The question here is at which share of O replaced by S the lattice parameter c of Ge2SnO6 (C2) reaches 7.0195 Å, within 0.0600 Å. We answer it with PBEsol calculations in GPAW 26.7.0. The choice is limited to 0, 33.3, 66.7, 83.3 and 100 %. Runs at other settings are not possible.

The search begins at 0 %, with a result of 5.8780 Å. Since the first run, at the very edge of the range, fell short of the target, the search could only move one way. The run at 33.3 % followed and returned 5.9783 Å. The result moved toward the target without reaching it. Going further, to 66.7 %, gives 6.7121 Å.

From the last two runs, a linear estimate gives about 81 %. At 83.3 %, the nearest available setting, the result is 6.8219 Å. The last step went the right way but not far enough, so we go on to 100 %. It gives 6.9857 Å. This meets the target of 7.0195 Å within the tolerance, so no further runs are needed.